## Matching a wanted mean nearest-neighbour distance within a set of crystals of space group P3m1 that contain tellurium

Which of 8 crystals of space group P3m1 that contain tellurium has a mean nearest-neighbour distance of 2.6900 Å, within 0.0070 Å? We calculate the mean nearest-neighbour distance for one candidate at a time, with r2SCAN in the unnamed code.

We start from the mean atomic mass, which is known for all candidates:

```
candidate    mean atomic mass (u)
Hg2TeSe                     151.9
Cd3Te2S                     104.1
Mg6TeSe5                     55.7
Hg3Te2S                     148.2
Zn3CdTe2Se2                  90.2
Zn3Te2S                      80.6
MgZnTe2                      86.2
Pb6TeSe5                    147.1
```

The mean atomic mass helps us here. In earlier results for crystals of space group P3m1 that contain tellurium, crystals with a higher mean atomic mass mostly also had a larger mean nearest-neighbour distance. We begin with Zn3Te2S and obtain 2.4882 Å. This is too low. So we pick a crystal with a higher mean atomic mass: Pb6TeSe5, with 147.1 u. It gives 3.0346 Å. The straight line through the last two results reaches the target at a mean atomic mass of about 105.2 u, and Cd3Te2S (104.1 u) is closest among those left. It gives 2.6899 Å. This crystal meets the target of 2.6900 Å. The search ends after three runs.